The question here is which strain along [111] under uniaxial stress brings the c-axis product of resistivity and mean free path of TiN (rock salt) to 5.932 ×10⁻¹⁶ Ω m², within 0.030 ×10⁻¹⁶ Ω m². We answer it with RPBE calculations in VASP. The choice is limited to the settings that can actually be calculated, namely -2, -1, +1 and +2 %.

A first calculation at +2 % yields 6.450 ×10⁻¹⁶ Ω m². The opening run sat at one end of the range of settings, and its value was too high. With only one direction left to explore, we move to +1 %, which produces 6.360 ×10⁻¹⁶ Ω m². That step went the right way but not far enough, so the next run is at -1 %, further on. It gives 6.051 ×10⁻¹⁶ Ω m². The linear estimate from the last two runs is about -1.8 %. The nearest setting to that is -2 %, and the run there gives 5.947 ×10⁻¹⁶ Ω m². That is close enough, and the search ends.

For reference, here are all the runs, in the order they were carried out.

```
strain (%)	c-axis product of resistivity and mean free path (×10⁻¹⁶ Ω m²)
2	6.450
1	6.360
-1	6.051
-2	5.947
```